Finding a crystal with a target volume per atom among crystals of three elements

This section describes a search among 9 crystals of three elements for a volume per atom of 16.1 Å³, within a tolerance of 0.7 Å³. Each candidate was calculated in turn with MACE-MPA-0 as implemented in MACE 0.3.16. The following table gives the known mean atomic mass of each candidate.

| candidate | structure | mean atomic mass (u) |
|---|---|---|
| AlGa2P3 | Cm | 43.23 |
| CsPbBr3 | cubic perovskite | 115.96 |
| Sc3AlO6 | R-3 | 25.78 |
| Ca2NdIn | Heusler | 84.80 |
| Al5Sb2As3 | C2 | 60.32 |
| MnCo2Sn | Heusler | 72.88 |
| Gd2CuS4 | I4/mmm | 72.33 |
| Ca2MgO3 | Immm | 25.41 |
| MoSnO5 | Amm2 | 42.09 |

For crystals of three elements, earlier results indicate that the volume per atom is mostly larger where the mean atomic mass is higher. The choice of candidates follows this trend.

1. The first candidate is CsPbBr3, whose volume per atom comes out as 43.5 Å³.
2. This is too high, so the next candidate should have a lower mean atomic mass. We chose AlGa2P3, with a mean atomic mass of 43.23 u, which gives 21.0 Å³.
3. From the last two results, a straight line suggests a mean atomic mass of about 27.39 u. The nearest candidate still available is Sc3AlO6, with 25.78 u, and its result is 11.1 Å³.
4. A linear estimate from the last two results places the target near a mean atomic mass of 34.59 u. The closest remaining candidate is MoSnO5, at 42.09 u, which gives 14.4 Å³.

The search did not yield a suitable crystal for the target of 16.1 Å³. Based on the values obtained and the rule used to choose candidates, such a crystal should have a mean atomic mass between 42.09 u and 43.23 u. There is no untried candidate in this range. The nearest value was that of MoSnO5, 14.4 Å³.